# Which pressure gives RbI (rock salt) the wanted lattice parameter a

At which pressure does the lattice parameter a of RbI (rock salt) reach 6.989 Å, within 0.030 Å? rSCAN calculations in GPAW 26.7.0 answer this. Only the settings 0, 1.5, 3 and 4.5 GPa can be computed.

Run one, at 0 GPa: 7.407 Å. So far the result is too high. Because pressure usually shortens the lattice parameters, the search moves to 1.5 GPa. The result there is 7.146 Å. The linear estimate from the last two runs is about 2.4 GPa. The closest setting available is 3 GPa, which gives 6.979 Å. The result lies close enough to 6.989 Å, within the tolerance, and the search is complete.